## Finding the strain along [110] under uniaxial stress that gives Rh (fcc) the density we want

The question here is at which strain along [110] under uniaxial stress the density of Rh (fcc) reaches 12.150 g/cm³, within 0.009 g/cm³. We'll answer it with r2SCAN calculations in GPAW. Keep in mind that the choices are -1, 0, +1 and +2 %. We can't do a run at any other setting.

Starting at +1 %, we get 12.204 g/cm³. We know that stretching a crystal usually lowers its density. With the current value too high, the sensible next step is +2 %, and that gives 12.145 g/cm³.

That lands inside the tolerance around the target of 12.150 g/cm³, so we stop. To hit 12.150 g/cm³ exactly, interpolation between the runs suggests about +1.92 %.